### Density of K2TiHgTe4 (I-42m) as a function of biaxial strain in the (001) plane: locating a target value

Using VASP with PBE, a series of runs is made to locate the biaxial strain in the (001) plane at which the density of K2TiHgTe4 (I-42m) matches 5.356 g/cm³ to within 0.020 g/cm³. The available runs are restricted to -4.5, -3, -1.5 and 0 %.

The search begins at −3 %, where the value is 5.244 g/cm³. It is known that stretching a crystal usually lowers its density. With the present value too low, the search therefore moves to −4.5 %, which returns 5.359 g/cm³. This is within tolerance of the target, so the search ends here.